## Screening crystals that contain niobium for their effective electron mass

This section describes a search among 10 crystals that contain niobium for an effective electron mass of 0.54 mₑ, allowing 0.03 mₑ. Candidates are calculated one at a time with PW91 in SIESTA. The atomic positions and cell shapes had already been relaxed with PBEsol before the present calculations. For each candidate, the minimum direct gap is already known from earlier calculations, and we list it below.

\begin{tabular}{lrr}
\hline
candidate & structure & minimum direct gap (eV) \\
\hline
Li2NbBiO6 & R-3 & 1.7 \\
LiTaNbAgO6 & R3 & 2.1 \\
TaNbCu2O6 & R-3 & 0.6 \\
TaNbAg2O6 & R3 & 1.7 \\
Li2NbSbO6 & R-3 & 3.2 \\
Ba2LaNbO6 & C2/m & 3.2 \\
TaNbAl2O8 & Cm & 3.8 \\
RbLiTaNbO6 & R3m & 2.5 \\
NaLiTaNbO6 & R3 & 3.1 \\
Li2TaNbO6 & C2 & 3.8 \\
\hline
\end{tabular}

For crystals that contain niobium, earlier results indicate that the effective electron mass is mostly larger where the minimum direct gap is larger. The choice of candidates follows this trend.

Our first calculation is for TaNbAg2O6, and the result is 0.59 mₑ. Too high. Following the rule of thumb, we move to a smaller minimum direct gap and calculate TaNbCu2O6 (0.6 eV), which gives 0.55 mₑ. The result agrees with the target within the tolerance, so the search ends with this crystal.